## Search over strain along [0001] under uniaxial stress for the target density of SiC (R3m)

The goal is the strain along [0001] under uniaxial stress that brings the density of SiC (R3m) to 3.204 g/cm³, with a tolerance of 0.005 g/cm³. The runs use Tersoff in LAMMPS. For this question, the workflow performs runs at 0, +1.2, +2.4 and +3.6 % and at no intermediate setting.

At 0 %, the first calculation yields 3.301 g/cm³. The value so far is too high. Since stretching a crystal usually lowers its density, the search moves to +1.2 %, which gives 3.268 g/cm³. A straight line through the two latest results meets the target near +3.5 %, so the next run uses +3.6 % and returns 3.203 g/cm³. This value falls within the tolerance, and the search concludes.